**Selection of a crystal by mean nearest-neighbour distance from crystals of space group P3m1**

The aim was to find which of 11 crystals of space group P3m1 had a mean nearest-neighbour distance of 2.48 Å, within 0.02 Å. The mean nearest-neighbour distance was calculated with MACE-MPA-0 in MACE, one candidate at a time. Each candidate was listed with its mean atomic mass, which was known beforehand.

```
candidate   mean atomic mass (u)
MgZn4Cd3O8                    47
TiTa2Co8Mo                    81
In2AsP                        84
Co2NiRu                       69
CoIrRu                       117
Mg5HgTe6                      91
HfWMo2N4                      76
Ge13Pb3                       98
Ta3Nb3C4                      87
In3CoCu                       93
Si2PbC3                       50
```

Earlier results for crystals of space group P3m1 had shown that those with a higher mean atomic mass mostly had a larger mean nearest-neighbour distance. This guided the choice of candidates.

The search started with CoIrRu, for which the result was 2.59 Å. The result exceeded the target, and Ge13Pb3, whose mean atomic mass was 98 u, was chosen for its lower mean atomic mass. It gave 2.53 Å. From the last two results, a straight line gave a mean atomic mass of roughly 82 u for the target. TiTa2Co8Mo, with 81 u, was nearest among those left and gave 2.48 Å. This was the crystal that had been looked for, and the search ended.